The goal is an elastic constant C44 of 218 GPa, within 9 GPa, found among 12 crystals of space group P6/mmm. The elastic constant C44 of each candidate is calculated in turn with PBE in GPAW.

From earlier calculations, we already know the formation energy of every candidate. The table lists them.

| candidate | formation energy (eV/atom) |
|---|---|
| WO3 | -2.1238 |
| Li2La | 0.1103 |
| Ag2Hg | 0.0942 |
| Li2Ag | -0.1789 |
| YGa2 | -0.6476 |
| HfBe5 | -0.2302 |
| ZrBe5 | -0.2485 |
| BaSi2 | -0.3297 |
| TaB2 | -0.6529 |
| VB2 | -0.7294 |
| ZnBe5 | 0.1308 |
| TiB2 | -1.0557 |

In earlier results for crystals of space group P6/mmm, the elastic constant C44 was mostly lower where the formation energy was higher. This helps decide which candidate to try.

1. For Ag2Hg, the first candidate, the calculation gives 3 GPa.
2. The last result sits below the target. Next comes TiB2, with its lower formation energy of -1.0557 eV/atom, and it gives 259 GPa.
3. Drawing a straight line through the last two results, the target should lie near a formation energy of -0.8715 eV/atom. The closest remaining candidate is VB2 (-0.7294 eV/atom), which gave 222 GPa.

Found it after three runs. The search ends.